### Searching crystals that contain antimony for a target formation energy

We look for a crystal with a formation energy of −2.145 eV/atom, give or take 0.080 eV/atom, among 12 crystals that contain antimony. The formation energy is computed for one candidate after another, with PBE+U in VASP.

Below is the volume per atom of each candidate, as found in earlier calculations.

| candidate | volume per atom (Å³) |
|---|---|
| Cr2Tl3SbO6 (C2/m) | 16.27 |
| FeSb2O4 (P4_2/mbc) | 16.69 |
| Eu3GaSn2Sb (Cmce) | 34.01 |
| EuFe4Sb12 (Im-3) | 22.97 |
| CaFe2Sb3O8 (Ama2) | 16.32 |
| CoCu5SbO6 (Cc) | 11.57 |
| Fe4B3SbO10 (Cm) | 11.61 |
| Li3Cr2SbO6 (C2/m) | 10.57 |
| CrSb6P2O16 (C2) | 14.16 |
| Gd2Zn3Be3Sb3 (P-62m) | 19.94 |
| Mn2FeSbO6 (P2_1/c) | 11.20 |
| Li2Co3SbO8 (R-3m) | 10.01 |

To pick the next candidate, it helps that in earlier results for crystals that contain antimony, those with a larger volume per atom mostly had a higher formation energy.

The search begins with CaFe2Sb3O8. Its formation energy is −1.915 eV/atom. The value lies above the target, and CrSb6P2O16, whose volume per atom of 14.16 Å³ is smaller, is tried next. The result is −2.035 eV/atom. Drawing a straight line through the last two points, the target should sit at a volume per atom near 12.18 Å³. The closest remaining candidate is Fe4B3SbO10 at 11.61 Å³, which gives −2.077 eV/atom. That matches the target of −2.145 eV/atom, and the search ends after three runs.